Which of 10 crystals of three elements has an elastic constant C12 of 87.62 GPa, within 3.00 GPa? To answer this, the elastic constant C12 of one candidate after another is calculated with revPBE+D3(BJ) in SIESTA.

For each candidate, the formation energy has been computed before. The following table lists these values.

| candidate | structure | formation energy (eV/atom) |
|---|---|---|
| Al3AsP2 | P3m1 | -0.466 |
| Mg3Se2S | I-4m2 | -1.321 |
| MgGeN2 | R3m | -0.532 |
| Rb2ICl | P4/mmm | -2.146 |
| Zn3Se2S | I-4m2 | -0.603 |
| MgSnN2 | R3m | -0.409 |
| Ga2SeS | P-3m1 | -0.680 |
| ZnSiN2 | R3m | -0.658 |
| In2SeS | P-3m1 | -0.575 |
| Cd3Se2S | I-4m2 | -0.564 |

Previous work on crystals of three elements indicates that a higher formation energy usually accompanies a higher elastic constant C12. This relation helps decide which candidate to try next.

Starting with Ga2SeS, we obtain 24.28 GPa. The result lies below the target, so the next choice is Al3AsP2, with a higher formation energy of -0.466 eV/atom. This gives 55.52 GPa. As the result falls short of the target, we turn to a crystal with a higher formation energy, namely MgSnN2 (-0.409 eV/atom), which yields 86.74 GPa. Its result matches the target of 87.62 GPa within the tolerance, so the search stops after three runs with this crystal.